Target: a maximum zone-centre phonon frequency without LO shift of 586.0 cm⁻¹ ± 0.9 cm⁻¹ for LiCoO2 (R-3m). Parameter varied: pressure. Method: PBEsol, Quantum ESPRESSO. Only the settings 0, 1.5, 3 and 6 GPa are available for the calculations.

An initial run at 6 GPa returns 604.5 cm⁻¹. The first run used an end setting of the range and its result was too high, so only settings on one side remain. The next is 1.5 GPa, which gives 591.2 cm⁻¹.

Estimate (straight line through the last two runs): about -0.3 GPa. Next run at 0 GPa, nearest available. Result: 586.4 cm⁻¹. The value is within the tolerance, which ends the search after three runs.

The following table lists the runs in full, in the order in which they were done.

| pressure (GPa) | max. phonon at Γ, no LO shift (cm⁻¹) |
|---|---|
| 6 | 604.5 |
| 1.5 | 591.2 |
| 0 | 586.4 |